The question: which of 9 crystals that contain aluminium has a density of 4.8 g/cm³, within 0.2 g/cm³? The density is calculated with PBEsol in GPAW, one candidate at a time. For each candidate, the mean atomic mass is already known:

\begin{tabular}{lr}
\hline
candidate & mean atomic mass (u) \\
\hline
Al6SeC3S2 (P31m) & 28.4 \\
CaAlSbO (P6\_3mc) & 51.2 \\
TiAl4Mo (P2/c) & 42.0 \\
AlFeMo (I4mm) & 59.6 \\
VAl2 (I4/mmm) & 35.0 \\
Al2SbP (R-3m) & 51.7 \\
AlWMo (I4mm) & 102.3 \\
CaAlBiO (P6\_3mc) & 73.0 \\
MnAl6 (Cmcm) & 31.0 \\
\hline
\end{tabular}

Earlier results for crystals that contain aluminium show a trend. Those with a higher mean atomic mass mostly have a higher density. We use this to guide the choice.

We start with CaAlSbO. The result is 4.0 g/cm³.

The last result is too low. So the next candidate has a higher mean atomic mass: AlFeMo, at 59.6 u. It gives 7.7 g/cm³.

Linear estimate from the last two results: mean atomic mass about 53.0 u. Closest remaining candidate Al2SbP (51.7 u) gives 4.5 g/cm³.

The search ends here without a match. From the results so far and the rule that guided the search, the wanted crystal should have a mean atomic mass between 51.7 u and 59.6 u. None of the untried candidates has a mean atomic mass in that range. The closest result was that of Al2SbP, at 4.5 g/cm³.